# Finding the strain along [001] under uniaxial stress that gives Al2AsP (P-4m2) a target transverse strain

The study seeks the strain along [001] under uniaxial stress at which Al2AsP (P-4m2) has a transverse strain of 0.5 %, within 0.1 %. We run LDA in Quantum ESPRESSO to find it. Runs are available at -3, -1.5, +1.5 and +3 % and at no other setting.

Our first run uses +1.5 % and returns -0.5 %. With the value too low, the study turns to the side that the physics favours, because a crystal that is stretched in one direction usually shrinks across it. It runs -3 % and obtains 1.0 %.

From the last two runs, a linear estimate puts the target at about -1.5 %. The run at -1.5 %, the nearest available setting, returns 0.5 %. The value is close enough to the target, so the search concludes after three runs.